### A search for a wanted density among crystals of space group Pm

The task is to find, among 11 crystals of space group Pm, a crystal with a density of 7.7 g/cm³. The tolerance is 0.2 g/cm³. The calculations use r2SCAN in VASP 6.6.1, one candidate at a time. The following table gives one known value per candidate, the mean atomic mass.

| candidate | mean atomic mass (u) |
|---|---|
| Al2GaIn2Sb3As2 | 87 |
| ZrSiGe4Sn2 | 81 |
| Si4Sn3C | 60 |
| WMoSbAsP2 | 90 |
| AlIn2PN4 | 43 |
| In2Ag2Au3Sn3 | 139 |
| Cu3Ag9Sn4 | 102 |
| Ti5NiPd2Si8 | 46 |
| Zr3VRuMoSi3 | 67 |
| Zn4TeSe2S | 72 |
| Zn4SeS3 | 55 |

We use a rule from earlier results for crystals of space group Pm. In these crystals, the density mostly rises with the mean atomic mass. So a higher mean atomic mass points to a higher density. The search begins with ZrSiGe4Sn2, which gives 4.9 g/cm³. Since the result is too low, the next candidate has a higher mean atomic mass. It is In2Ag2Au3Sn3, whose mean atomic mass is 139 u. The calculation gives 10.2 g/cm³. A straight line through the last two results puts the target at a mean atomic mass of about 112 u. Among the remaining candidates, Cu3Ag9Sn4 comes nearest, at 102 u. It gives 9.6 g/cm³. Since the result is too high, the next candidate has a lower mean atomic mass. It is Al2GaIn2Sb3As2, whose mean atomic mass is 87 u. The calculation gives 5.0 g/cm³. A linear estimate suggests a mean atomic mass of about 96 u. No remaining candidate is closer to this than WMoSbAsP2, at 90 u. The calculation gives 8.7 g/cm³. The guiding rule and the results so far point to a mean atomic mass between 87 u and 90 u. Among the untried candidates, none falls in this interval. The search therefore ends here. Of all the results, WMoSbAsP2's value of 8.7 g/cm³ came closest.